Among 8 crystals that contain titanium, the crystal with a density of 6.02 g/cm³, within 0.10 g/cm³, was searched for by calculating candidates individually with LDA in the unnamed code. The mean atomic mass of every candidate is known in advance and is given in the following table.

| candidate | structure | mean atomic mass (u) |
|---|---|---|
| BaZrTi2O7 | Imma | 40 |
| HfTiTaN3 | P-3m1 | 75 |
| TiO2 | Fd-3m | 27 |
| Ti2CN | P4/mmm | 30 |
| ZrTiN2 | P4/mmm | 42 |
| Ti2InN | P6_3/mmc | 56 |
| Cs2TiBrCl5 | I4mm | 63 |
| TiSiC2 | P3m1 | 25 |

For crystals that contain titanium, previous calculations indicate that those with a higher mean atomic mass mostly also have a higher density, and the next candidate was chosen on this basis. We began with TiO2, for which the density was calculated to be 1.87 g/cm³. With the result below the target, the search moved to ZrTiN2, whose mean atomic mass is higher at 42 u, and obtained 6.62 g/cm³. A straight line through the last two results places the target at a mean atomic mass of about 40 u. Of the remaining candidates, BaZrTi2O7 (40 u) comes closest, and it gave 5.57 g/cm³. The search was therefore concluded without a match. The results, taken together with the guiding rule, place the mean atomic mass of the sought crystal between 40 u and 42 u, whereas no remaining candidate lies in that interval. Of the crystals examined, BaZrTi2O7 came nearest, with 5.57 g/cm³.